SrClF (P4/nmm): share of Sr replaced by Ba required for a given band gap

Task: find the share of Sr replaced by Ba that brings the band gap of SrClF (P4/nmm) to 5.455 eV (tolerance 0.030 eV). Method: PBE, program: VASP 6.6.1. Runs can be carried out at 0, 25, 50, 75 and 100 % and at no other setting.

The search begins at 50 %, where the value is 5.678 eV.

The value is too high, and the direction is not yet known. A second run at 75 % gives 5.512 eV.

Right direction, too short a step. The next run, at 100 %, gives 5.444 eV.

The deviation from the target 5.455 eV is within the tolerance. The search ends here.